The minimum direct gap of MoTeSe (single layer) is to reach 1.17 eV, within 0.01 eV, by choice of the biaxial strain in its plane. Runs use LAK in VASP 6.6.1. The available settings are limited to 0, +0.5, +1 and +1.5 %.

The search starts at +0.5 %, with a result of 1.25 eV. This is too high, and one run does not show which way to go. A second run at +1.5 % gives 1.17 eV. That is close enough to the target, so the search stops here.